## Tuning the strain normal to the plane of LaYH6O6 (P-6) by biaxial strain in the (0001) plane

Task: find the biaxial strain in the (0001) plane at which the strain normal to the plane of LaYH6O6 (P-6) reaches -0.91 %, within 0.20 %. Calculations with PBEsol in Quantum ESPRESSO answer this. At -2.4, -1.2, +1.2 and +2.4 % a run is possible, and at no other setting.

Run one: -1.2 %, giving 0.87 %. Because a crystal that is stretched in a plane usually gets thinner across it, a value that is too high calls for a move toward +1.2 %. There the result is -0.79 %. Here the search ends, since the result is within the tolerance.